This search covers 8 crystals that contain magnesium. We seek a density of 5.81 g/cm³ within 0.09 g/cm³. Each candidate is calculated in turn with PBE in VASP. For each candidate, the known mean atomic mass is given below.

| candidate | mean atomic mass (u) |
|---|---|
| MgMnSeO (Cm) | 44 |
| BaMgBO3F (P-6) | 34 |
| Mg2CdHgTe4 (Cm) | 109 |
| BaMgBi2Sb2 (Cm) | 137 |
| Mg2ZnAsP (P3m1) | 44 |
| Mg2CdSnO4 (P4mm) | 43 |
| Mg3SnSe4 (Pm-3m) | 63 |
| MgH4Cl2O2 (C2/m) | 15 |

The choice follows a trend from earlier results for crystals that contain magnesium: where the mean atomic mass is higher, the density is mostly higher.

First, BaMgBO3F: the density is 4.07 g/cm³. Below the target, the search moves to a higher mean atomic mass and takes Mg3SnSe4 (63 u). This gives 4.59 g/cm³. Linear estimate: a mean atomic mass of about 131 u. Nearest remaining candidate: BaMgBi2Sb2, at 137 u. Result: 6.67 g/cm³. A straight line gives about 106 u for the mean atomic mass. Among the remaining crystals, Mg2CdHgTe4 (109 u) is nearest. The result is 5.10 g/cm³. We report a negative result. Based on the data and the selection rule, the sought crystal should have a mean atomic mass from 109 u to 137 u. The remaining candidates all lie outside this interval. Mg2CdHgTe4 came closest, with 5.10 g/cm³.